In this example, the biaxial strain in the (110) plane is sought at which the in-plane stress of Ba6SiGeO10 (I-42m) reaches 0.6 GPa, within 0.1 GPa. The question is answered by calculations with r2SCAN in VASP 6.6.1. Runs are restricted to a fixed set of settings, namely -1, -0.5, +0.5 and +1 %.

A value of −0.7 GPa is found in the first run, which is made at −0.5 %.
The result obtained so far is too low. This can be corrected by using the fact that more stretching needs more tensile stress. On that basis +0.5 % is chosen, giving 0.7 GPa.
The result is close enough to the target, 0.6 GPa, and no further runs are needed. In total, two runs were made.